**Locating a prescribed density of states near the Fermi level among crystals of space group R-3c**

This section reports on a search among 13 crystals of space group R-3c for one with a density of states near the Fermi level of 0.59 states/eV per atom, with a tolerance of 0.03 states/eV per atom. Each candidate is calculated in turn with PBE in VASP. Earlier calculations give the following values of the volume per atom for the candidates.

| candidate | volume per atom (Å³) |
|---|---|
| FeBS3 | 13.9 |
| Zr3O | 18.1 |
| Zr3N2 | 14.5 |
| Al | 17.0 |
| RuH3 | 6.5 |
| TlFeO3 | 11.4 |
| Mn2S3 | 15.0 |
| LiBiSe3 | 25.9 |
| Sn3O | 22.8 |
| KLiBr3 | 29.0 |
| ScTiO3 | 11.1 |
| Ag2Br3 | 27.3 |
| LiOsO3 | 10.1 |

Among crystals of space group R-3c, earlier results indicate that a larger volume per atom mostly goes with a higher density of states near the Fermi level. The selection of candidates is guided accordingly. The first candidate is KLiBr3, whose density of states near the Fermi level comes out as 1.10 states/eV per atom. Because the result is too high, a candidate with a smaller volume per atom followed, namely FeBS3 with 13.9 Å³. The calculated value is 0.50 states/eV per atom. From a linear estimate through the last two points, a volume per atom of about 16.2 Å³ is expected to meet the target. Al, with 17.0 Å³, lies closest, and it gave 0.42 states/eV per atom. The result for Al did not follow the rule of thumb and moved away from the target. The volume per atom is therefore not the sole determinant, and the search continues. Because the result is too low, a candidate with a larger volume per atom followed, namely Sn3O with 22.8 Å³. The calculated value is 0.58 states/eV per atom. As this agrees with the target of 0.59 states/eV per atom, the crystal in question is the one sought, found after four runs.